For LaTiTaO6 (Pna2_1), I searched for the biaxial strain in the (001) plane that brings the density to 6.95 g/cm³ ± 0.01 g/cm³. All runs used PET-OMAD-S+D3(BJ) in UPET 0.3.1. My runs are restricted to a fixed set of settings, namely -2.25, -1.5, -0.75 and 0 %.

I began with a run at 0 %, which gave 6.87 g/cm³.

So far the result is too low. It is known that stretching a crystal usually lowers its density. On that basis I continued with −1.5 %, which gave 7.02 g/cm³.

A straight line through the last two runs reaches the target at about −0.80 %. The nearest available setting is −0.75 %, which gave 6.95 g/cm³.

The result lies within the tolerance of the target, so no further runs are needed.